Find the shear strain between [110] and [001] for which the mean nearest-neighbour distance of V2CrFe (Heusler) equals 2.47 Å, within 0.01 Å. The calculations use PET-OMAD-S and run in UPET. Only the following settings can be computed: 0, +1.5, +3 and +4.5 %.

The first run is at +4.5 %. It gives 2.41 Å. The first run used a setting at one end of the range, and its value is too low. Only settings on one side remain. The next run uses +1.5 %. It gives 2.45 Å.

A straight line through the last two runs reaches the target at about 0.0 %. The nearest setting available is 0 %. It gives 2.47 Å. That is within the tolerance, and no further run is needed.

The next table sums up every run described above. The order is the order of the runs.

| strain (%) | mean nearest-neighbour distance (Å) |
|---|---|
| 4.5 | 2.41 |
| 1.5 | 2.45 |
| 0 | 2.47 |